A target band gap among crystals of space group Cm

Among 15 crystals of space group Cm, one with a band gap of 1.433 eV is sought, within 0.080 eV. The band gap comes from revPBE+D3(BJ) runs in CP2K, one candidate after the other. Before these calculations, each structure was relaxed with PBE. Each candidate's mean atomic mass, known beforehand, is given below.

```
candidate,mean atomic mass (u)
MgZnCd2Te4,103
AlGaIn2Sb4,102
Ga3InSb4,101
AlGaIn3Sb5,105
Ga3InAs4,78
AlGaIn2N4,48
AlGaIn3As5,82
AlGa5N6,38
Zn4CdSe2S3,63
Cd5Se2S3,82
Zn2Cd3Se2S3,72
Zn3Cd2Se2S3,68
Ga3InBi4,145
AlGaIn2P4,56
AlGa3O6,33
```

Earlier results for crystals of space group Cm suggest that a higher mean atomic mass usually comes with a smaller band gap. The search uses this.

Cd5Se2S3 comes first. Its band gap is 0.838 eV.

Too low. Next comes Zn4CdSe2S3, with a lower mean atomic mass of 63 u. Result: 1.393 eV.

This is the crystal that was looked for, so the search ends.